Among 12 crystals that contain cobalt, one with a longitudinal speed of sound of 4.8 km/s, within 0.1 km/s, was sought. Candidates were calculated one after another with PET-OMat-S, using UPET 0.3.1. For all candidates, the mean atomic mass was known beforehand:

| candidate | mean atomic mass (u) |
|---|---|
| Co3Rh (R-3m) | 69.93 |
| Mn2CoIr (C2/m) | 90.26 |
| CoAuSn2 (P-3m1) | 123.33 |
| CoSnF6 (Fm-3m) | 36.45 |
| NbCoB (P-62m) | 54.22 |
| CoCu2AuSn4 (P3m1) | 107.23 |
| Mn5Fe4Co6Ni (Fmmm) | 56.90 |
| VCo4Ge (Pmc2_1) | 59.88 |
| TiNb3Co8 (P-4m2) | 66.50 |
| Co3CuAg2Sn2 (Pmm2) | 86.69 |
| TaCoIrRu (Pmmm) | 133.29 |
| Co7NiSi8 (R3) | 43.49 |

The search was guided by a trend seen earlier for crystals that contain cobalt: where the mean atomic mass was higher, the longitudinal speed of sound was mostly lower. First, TiNb3Co8 was taken, giving a longitudinal speed of sound of 6.3 km/s. Since the value exceeded the target, the next candidate was CoCu2AuSn4, with a higher mean atomic mass of 107.23 u. Its result was 3.7 km/s. A straight line through the last two results put the target at a mean atomic mass of about 90.00 u. Of the remaining candidates, Mn2CoIr came nearest, at 90.26 u, and it gave 4.8 km/s. This crystal matched the target of 4.8 km/s, and the search was ended after three runs.